A crystal with a change in volume per atom of 6.23 %, to within 0.30 %, is to be found among 13 selenium-doped crystals. Each candidate is calculated in turn with r2SCAN in the unnamed plane-wave code.

The distance to the site's neighbours of each candidate, known from earlier calculations, is listed in the following table.

| candidate | crystal structure | defect | mean distance to neighbours (Å) |
|---|---|---|---|
| In3SbAs2 | Pm | Se-doped, cell of 24 atoms | 2.7793 |
| ZnMoO4 | P2/c | Se-doped, cell of 48 atoms | 2.4331 |
| MgZn3O4 | P3m1 | Se-doped, cell of 32 atoms | 2.3394 |
| Cd2Si2As3P | C2 | Se-doped, cell of 32 atoms | 2.6022 |
| Al4SbAsP2 | R3m | Se-doped, cell of 32 atoms | 2.5505 |
| InN | zinc blende | Se-doped, cell of 32 atoms | 2.5905 |
| CaSiO3 | cubic perovskite | Se-doped, cell of 40 atoms | 2.1758 |
| V5S4 | I4/m | Se-doped, cell of 27 atoms | 2.4965 |
| KCl | rock salt | Se-doped, cell of 32 atoms | 3.2535 |
| GaAs | Pa-3 | Se-doped, cell of 32 atoms | 2.5944 |
| CuAsS | Pnma | Se-doped, cell of 24 atoms | 2.4038 |
| MnB2 | P6/mmm | Se-doped, cell of 24 atoms | 2.0107 |
| YSc2InN4 | I-4m2 | Se-doped, cell of 32 atoms | 2.5473 |

Earlier results for selenium-doped crystals show that those with a larger distance to the site's neighbours mostly have a smaller change in volume per atom. This was used to guide the choice of candidates.

Se-doped In3SbAs2 is calculated first. A change in volume per atom of -0.25 % is obtained. The last value lies below the target. Moving to a smaller distance to the site's neighbours, Se-doped MgZn3O4 (2.3394 Å) is calculated, and 4.69 % is obtained. The straight line through the two latest results indicates a distance to the site's neighbours of about 2.2023 Å. Among those left, Se-doped CaSiO3, at 2.1758 Å, is nearest. It yields 6.39 %. The target 6.23 % is thereby met, so this crystal was taken as the one looked for.